### Adjusting strain along [001] under uniaxial stress to reach a target volume per atom in SiO2 (Fd-3m)

The aim is to find the strain along [001] under uniaxial stress at which the volume per atom of SiO2 (Fd-3m) reaches 17.095 Å³, within 0.007 Å³, using PET-OMAD-S calculations in UPET. At present, the calculations can be carried out at -2.4, -1.2, 0, +1.2 and +2.4 % only.

Starting at +1.2 %, the calculation gives 17.171 Å³. At present the value is too high. Physics tells us that stretching a crystal usually gives it more volume, so -1.2 % comes next. Its result is 17.099 Å³. That is close enough to 17.095 Å³, and the search stops after two runs.